Among 13 crystals of four elements, I want the one whose formation energy comes to −2.469 eV/atom within 0.100 eV/atom. The formation energy is calculated with PBEsol in GPAW, candidate by candidate. The mean atomic mass of each candidate, known before the search:

```
candidate            mean atomic mass (u)
ZnAl4CdO8 (Cm)                       29.6
Ga2InAsP2 (Imm2)                     65.2
In4B4Sb5As3 (Pmm2)                   83.5
Al2GaAsP2 (P3m1)                     43.4
Cd3Au9SnPb2 (R3)                    176.2
Hf2VCN2 (I4mm)                       74.7
BaZr2PbO6 (Cm)                       62.3
Cd5TeSe2S2 (Imm2)                    91.2
Mg2Zn3CdO6 (R3)                      37.8
Nb2Al5Cu2Rh5 (P4mm)                  68.7
MgZn2Pb3Te6 (P3m1)                  128.5
Na4ReSN2 (P4/mmm)                    42.3
ZrHf2SnO8 (I-42m)                    57.9
```

Among crystals of four elements, a higher mean atomic mass has mostly gone with a higher formation energy in earlier results, so I let the mean atomic mass guide my choice.

I start with Na4ReSN2: −0.409 eV/atom.

Too high. I switch to a lower mean atomic mass, choosing ZnAl4CdO8 at 29.6 u: −2.409 eV/atom.

That is the one. I stop here.